I tried to identify which of 16 crystals of space group Cm has a band gap matching 0.54 eV within 0.10 eV. For this I ran PBEsol calculations in VASP, one candidate at a time.

The table below lists the formation energy of each candidate, taken from earlier calculations.

\begin{tabular}{lr}
\hline
candidate & formation energy (eV/atom) \\
\hline
Y2ScAl8InN12 & -1.42 \\
MgCd2Te2Se & -0.60 \\
YScGa4N6 & -0.95 \\
TiTaNbAl9 & -0.39 \\
Ga3Sn & 0.04 \\
ZnCdHg4Te3Se3 & -0.26 \\
CsPTeH2O3 & -1.45 \\
AlGa4As3P2 & -0.37 \\
ScGa2In3As6 & -0.30 \\
Zn3HgSe4 & -0.53 \\
Si4Ge4PbC & 0.27 \\
ZrV3Si8 & -0.43 \\
HfTiPb2N4 & -0.73 \\
Li2Mn3Te4 & -0.22 \\
Ba3SrCaO5 & -2.71 \\
Al3In2Sb2As3 & -0.21 \\
\hline
\end{tabular}

I chose the next candidate based on earlier results for crystals of space group Cm, where a higher formation energy usually comes with a smaller band gap.

For MgCd2Te2Se, the first candidate, I got a band gap of 0.99 eV. Because the result was too high, I looked for a higher formation energy and chose ScGa2In3As6 at −0.30 eV/atom. I got 0.18 eV. The straight line through the two most recent results meets the target at a formation energy of about −0.43 eV/atom. The nearest candidate still left was ZrV3Si8 (−0.43 eV/atom), which gave 0.00 eV. The result for ZrV3Si8 moved away from the target, against the rule of thumb, so the formation energy is clearly not all that matters. I continued the search anyway. To bring the result up, I went to Zn3HgSe4, which has a lower formation energy (−0.53 eV/atom). Its result was 0.45 eV. This crystal matches the target of 0.54 eV within the tolerance, which ended my search.